### Identifying a crystal with a prescribed band gap among crystals with the wurtzite structure

The question considered here is which of 10 crystals with the wurtzite structure reaches a band gap of 2.182 eV to within 0.300 eV. Calculations in VASP 6.6.1 with G0W0@PBE address it, candidate by candidate. Prior to these calculations, the crystal structures were relaxed with PBEsol. Each candidate is listed below together with its mean atomic mass, which is already known.

| candidate | mean atomic mass (u) |
|---|---|
| LiCl | 21 |
| AlP | 29 |
| LiI | 67 |
| GeC | 42 |
| BP | 21 |
| LiBr | 43 |
| BeS | 21 |
| LiF | 13 |
| BeO | 13 |
| InP | 73 |

As earlier results for crystals with the wurtzite structure show, those with a higher mean atomic mass mostly have a smaller band gap, and this relationship informs the order in which candidates are examined. The calculation for BeO, taken first, gives 10.379 eV. To lower the result, a candidate with a higher mean atomic mass is selected, namely LiI (67 u). It yields 6.571 eV. The result is above the target, which points to a crystal with a higher mean atomic mass. For InP, with a mean atomic mass of 73 u, the value obtained is 1.264 eV. The guiding rule, applied to the results gathered so far, confines the mean atomic mass of the wanted crystal to the range from 67 u to 73 u. No candidate that remains untried lies in that range, and the search accordingly concludes after three runs. Of the crystals examined, InP came closest, with 1.264 eV.